Target: a transverse strain of 0.387 % ± 0.080 % for Ga3AlN4 (Pmc2_1). Parameter varied: strain along [100] under uniaxial stress. Method: PET-OMAD-S, UPET. No setting other than -3, -1.5, +1.5 and +3 % can be used in the runs.

First setting: +3 %. Result: -0.761 %.

The current result is too low. It is known that a crystal that is stretched in one direction usually shrinks across it, so the search moves to +1.5 %, where the value is -0.376 %.

A straight line through the last two runs reaches the target at about -1.5 %. The nearest available setting is -1.5 %, which gives 0.385 %.

The result agrees with the target of 0.387 % to within the tolerance, so the search is complete after three runs.